Which of 10 crystals that contain lanthanum has a formation energy of -2.0811 eV/atom, within 0.1000 eV/atom? The formation energy is calculated with PBEsol in VASP, one candidate at a time. Known values of mean atomic mass for the candidates:

```
candidate   structure  mean atomic mass (u)
La3ScAs4        Pm-3m                    95
LaCeRu4         F-43m                   114
LaZn5          P6/mmm                    78
LaYPt4Si4        Cmmm                   112
CsLa2AsC         P4mm                   100
La8Sn5Pb          I-4                   137
LaScBr4Cl2         Pm                    72
LaScO3            R32                    46
LaVMo2           P2/m                    95
La2MnNiO6       Fm-3m                    49
```

The choice is guided by earlier results for crystals that contain lanthanum: where the mean atomic mass is higher, the formation energy is mostly higher as well.

1. The first candidate is LaZn5, with a formation energy of -0.3091 eV/atom.
2. The value is too high, so LaScO3 is tried next for its lower mean atomic mass of 46 u. It gives -3.4728 eV/atom.
3. That is too low, so a crystal with a higher mean atomic mass comes next: LaScBr4Cl2, with 72 u. It gives -2.0423 eV/atom.

This is the crystal that was looked for, and the search ends.